Which of the films with (0001) faces has the surface energy we are after?

Out of 16 films with (0001) faces, which one comes to a surface energy of 0.76 J/m², within 0.07 J/m²? We check the candidates one after another with PBE in VASP. The mean nearest-neighbour distance of every candidate is known from previous calculations. Here they are:

| candidate | crystal structure | film | mean nearest-neighbour distance (Å) |
|---|---|---|---|
| GaP(0001) | R-3m | 19.3 Å | 2.3232 |
| MgAl2(0001) | CdI2 type | 14.3 Å | 2.9393 |
| CaMg2Bi2(0001) | P-3m1 | 22.8 Å | 2.9985 |
| La(0001) | hcp | 9.1 Å | 3.7046 |
| Tl(0001) | hcp | 5.6 Å | 3.5729 |
| GaCu3(0001) | P6_3/mmc | 6.4 Å | 2.6155 |
| Ni(0001) | hcp | 18.4 Å | 2.4760 |
| Pr2O3(0001) | P-3m1 | 6.0 Å | 2.3753 |
| Ti2O3(0001) | R-3c | 9.3 Å | 1.9469 |
| Cs(0001) | hcp | 17.6 Å | 5.4486 |
| Sm(0001) | R-3m | 6.1 Å | 3.6732 |
| Ag(0001) | hcp | 7.3 Å | 2.9184 |
| Ni3Sn(0001) | P6_3/mmc | 8.5 Å | 2.5469 |
| Na3P(0001) | P6_3/mmc | 8.8 Å | 2.9075 |
| Rb3Bi(0001) | P6_3/mmc | 17.4 Å | 3.8267 |
| Co3W(0001) | P6_3/mmc | 6.1 Å | 2.4805 |

The choice is guided by a pattern seen earlier in films with (0001) faces. Those whose mean nearest-neighbour distance is larger mostly have a lower surface energy.

The first candidate is Ni(0001), with a surface energy of 1.84 J/m².

The result is above the target, so we turn to a crystal with a larger mean nearest-neighbour distance, namely Rb3Bi(0001) (3.8267 Å), which gives 0.15 J/m².

A linear estimate from the last two results points to a mean nearest-neighbour distance near 3.3392 Å. Of those still untested, Tl(0001) is closest at 3.5729 Å, and it comes out at 0.32 J/m².

The last two results, joined by a straight line, reach the target at a mean nearest-neighbour distance of about 2.9160 Å. Among the remaining crystals, Ag(0001) is nearest with 2.9184 Å, giving 0.77 J/m².

This is the crystal we were looking for.